Finding the pressure at which MnFeH2O4 (Pmc2_1) reaches a target volume per atom

This section determines which pressure brings the volume per atom of MnFeH2O4 (Pmc2_1) to 8.540 Å³ within 0.020 Å³, using SevenNet-0 in SevenNet 0.13.0. Calculations are available only at 0, 2, 4 and 6 GPa.

At 6 GPa, the starting point, the value is 8.403 Å³. So far the value is too low. It is known that pressure lowers the volume per atom. The next run accordingly used 2 GPa and obtained 8.684 Å³.

From a linear estimate through the last two points, the target lies at about 4.0 GPa. The next run therefore uses 4 GPa and gives 8.534 Å³. This satisfies the tolerance around the target 8.540 Å³, and the search concludes after three runs.